## A search among crystals that contain boron for a given elastic constant C33

To find a crystal among 13 crystals that contain boron whose elastic constant C33 equals 80 GPa within 20 GPa, we calculated the elastic constant C33 candidate by candidate using PET-OMAD-S in UPET.

Earlier calculations provide the formation energy for each candidate, and these values are collected in the following table.

```
candidate  structure  formation energy (eV/atom)
CaGeBH          P3m1                      -0.385
SrB2C2        I4/mcm                      -0.311
Ga2BAs3         P3m1                      -0.041
ScNbB4        P6/mmm                      -0.918
BBiAsP           R3m                       0.290
SrHfB4C4        P4/m                      -0.239
GaBSbP           R3m                      -0.053
Ta6Si2B        P-62m                      -0.563
AgBS2            R3m                      -0.013
BN          wurtzite                      -1.368
ScAlB2N4        P3m1                      -0.931
LiBS2          I-42d                      -0.849
B2SbAs           R3m                       0.230
```

The choice of candidates was guided by earlier results for crystals that contain boron, in which a higher formation energy mostly goes together with a lower elastic constant C33.

We began with ScNbB4, for which the calculation yields 338 GPa. As the value lies above the target, the search continued with CaGeBH, which has a higher formation energy of -0.385 eV/atom and gives 138 GPa. A straight line through the last two results puts the target at a formation energy of about -0.230 eV/atom. Of the candidates left, SrHfB4C4 comes nearest, with -0.239 eV/atom. It gives 219 GPa. The result for SrHfB4C4 did not follow the expected trend and moved away from the target, a reminder that the formation energy is not all that matters. The search went on from there. As the value lies above the target, the search continued with AgBS2, which has a higher formation energy of -0.013 eV/atom and gives 234 GPa. The value for AgBS2 departs further from the target, against the expected trend, so the formation energy evidently does not determine the outcome on its own. We nevertheless continued the search. As the value lies above the target, the search continued with BBiAsP, which has a higher formation energy of 0.290 eV/atom and gives 75 GPa. With agreement within the tolerance, this crystal is the one sought, found after five runs.